Biaxial strain in the (100) plane and the density of RuSn2 (I4/mcm)

Calculations with HSE06, performed in the unnamed plane-wave code, are used to determine the biaxial strain in the (100) plane at which RuSn2 (I4/mcm) attains a density of 9.64 g/cm³, within 0.02 g/cm³. Runs are restricted to the settings -1.6, -0.8, 0, +0.8 and +1.6 %.

The initial run is made at 0 % and gives 9.73 g/cm³.

At this stage the result was too high. It is known that stretching a crystal usually lowers its density. Accordingly, the search moved to +1.6 %, where the calculated value was 9.53 g/cm³.

A straight line through the last two runs reaches the target at about +0.72 %. The nearest available setting, +0.8 %, gives 9.63 g/cm³.

This result lies within the tolerance, and the search ended.